Which of 11 crystals of four elements has an elastic constant C44 of 73.98 GPa, within 3.00 GPa? This was determined by calculating the elastic constant C44 of one candidate at a time in VASP with PBE. Values of formation energy known from earlier calculations are listed below for each candidate:

| candidate | formation energy (eV/atom) |
|---|---|
| AlGaIn4Sb6 (P3m1) | -0.117 |
| MgCd3Te2S2 (P3m1) | -0.677 |
| HgSiBiN (P3m1) | 0.484 |
| ZnIn4CdO8 (F-43m) | -1.477 |
| Zn2BeHg2Te5 (R3m) | -0.264 |
| AlB2PN2 (I-4m2) | -0.590 |
| AlSnAsSe (P4/mmm) | -0.212 |
| ZrFePdSi2 (I-4m2) | -0.680 |
| Ba2HfPbO6 (Fm-3m) | -2.555 |
| SnPbTeS (R3m) | -0.389 |
| Al2InCuO4 (P-6m2) | -2.110 |

Since earlier results for crystals of four elements show that a lower elastic constant C44 is mostly found together with a higher formation energy, the candidates were chosen accordingly.

A first calculation for ZnIn4CdO8 yields 60.90 GPa. This is too low, so a crystal with a lower formation energy is taken next: Al2InCuO4, with a formation energy of -2.110 eV/atom. It gives 43.38 GPa. The result for Al2InCuO4 moved away from the target, against the rule of thumb, so formation energy is evidently not all that matters. The search is continued. As the result is below the target, Ba2HfPbO6 was chosen next for its lower formation energy (-2.555 eV/atom). This gives 71.95 GPa. With the target of 73.98 GPa matched within tolerance, the search ends at this crystal after three runs.